Calculations with PBEsol in VASP tell us at which strain along [001] under uniaxial stress the uniaxial stress of Sn4PbS5 (I4/mmm) equals −3.223 GPa within 0.300 GPa. Only the settings -2, -1, +1 and +2 % are available for a run, and the search stays within them.

We start at +2 % and obtain 2.540 GPa. At this point the value is too high. The next run uses +1 %, because more stretching needs more tensile stress, and it gives 1.373 GPa. A linear estimate from the last two runs puts the target near −2.9 %. We run the nearest available setting, −2 %, and obtain −3.362 GPa. The search ends here, since the result matches −3.223 GPa within the tolerance.